For Ni3Sn4 (C2/m), we look for the shear strain between [001] and [010] at which the mean nearest-neighbour distance comes to 2.5801 Å, allowing 0.0009 Å either way. We use r2SCAN in the unnamed plane-wave code for each calculation. We can only run the calculations at the following settings: 0, +1.5, +3 and +4.5 %. Values in between are not available.

The first run, at +4.5 %, gives 2.5667 Å.

Here is what we know so far: the first run used the end of the range, and its value is too low. The remaining settings all lie on one side of it. Trying +1.5 % next, we get 2.5801 Å.

We have hit the target of 2.5801 Å closely enough, so no more runs are needed. In total the search took two runs.